Problem: find one of 8 crystals of space group Imm2 that contain nitrogen with an effective electron mass of 0.17 mₑ, allowing 0.01 mₑ. Calculations use LDA in CP2K, one candidate at a time.

The band gap of each candidate is known from earlier calculations and is listed below.

```
candidate	band gap (eV)
Ga4InN5	1.079
ScAlGaN3	1.561
Sc2AlIn2N5	1.389
Ge2N2O	3.205
Sc2GaIn2N5	1.147
YSc2In2N5	0.871
As3N5	1.281
AlGa2N3	2.611
```

Among crystals of space group Imm2 that contain nitrogen, a larger band gap mostly goes with a larger effective electron mass, according to earlier results. The search uses this rule. For Ge2N2O, the first candidate, the calculation gives 0.36 mₑ. The result exceeds the target. We therefore choose ScAlGaN3, whose band gap is smaller (1.561 eV), and obtain 0.47 mₑ. Contrary to the expected trend, ScAlGaN3 lies further from the target. The band gap alone does not decide the outcome, and we proceed. To bring the value down, a crystal with a smaller band gap is needed. Ga4InN5, with a band gap of 1.079 eV, gives 0.13 mₑ. Linear estimate from the last two points: a band gap of about 1.136 eV. The closest remaining candidate is Sc2GaIn2N5, at 1.147 eV, which gives 0.17 mₑ. The result meets the target of 0.17 mₑ, so this is the crystal that was looked for.